Pressure as a handle on the basal-plane lattice thermal conductivity at 300 K of B2SbP (P-4m2)

The question here is which pressure brings the basal-plane lattice thermal conductivity at 300 K of B2SbP (P-4m2) to 268.8 W/(m K), with a tolerance of 3.0 W/(m K). The runs were done with PBEsol in VASP 6.6.1. Only the settings 0, 2, 4, 6 and 8 GPa are available for runs.

The first run, at 0 GPa, gives 215.1 W/(m K). Starting from an extreme setting gave a value that is too low. That leaves settings on one side only, and the next run, with 4 GPa, gives 252.2 W/(m K). A linear estimate from the last two runs puts the target near 5.8 GPa. We run at 6 GPa, the closest setting available, and get 269.1 W/(m K). That is close enough to the target of 268.8 W/(m K), and the search stops.